Selection of a crystal by density of states near the Fermi level from crystals that contain tantalum

Which of 8 crystals that contain tantalum has a density of states near the Fermi level of 1.0 states/eV per atom, within 0.1 states/eV per atom? The density of states near the Fermi level is calculated with PBE in ABINIT, one candidate at a time. Structural relaxation was done in advance, with r2SCAN.

The candidates and their known mean atomic masses:

```
candidate  structure  mean atomic mass (u)
TiTa3Mo4        Cmm2                   122
TaSi2C3         P3m1                    46
TaNb2CN2       P-6m2                    68
Ba2TiTaO6     P4/mmm                    60
TaSiC2           R3m                    58
TaMo3N4        P-6m2                    66
TaNbRu6       P4/mmm                   110
HfTa2SiC2      P-3m1                    99
```

The search is guided by earlier results for crystals that contain tantalum, in which a higher mean atomic mass mostly came with a higher density of states near the Fermi level.

The search starts with TaMo3N4, which gives 0.3 states/eV per atom. The result falls short of the target. Next comes TiTa3Mo4, whose mean atomic mass is higher at 122 u. Result: 0.9 states/eV per atom. The target is met by TiTa3Mo4, at 0.9 states/eV per atom, after two runs.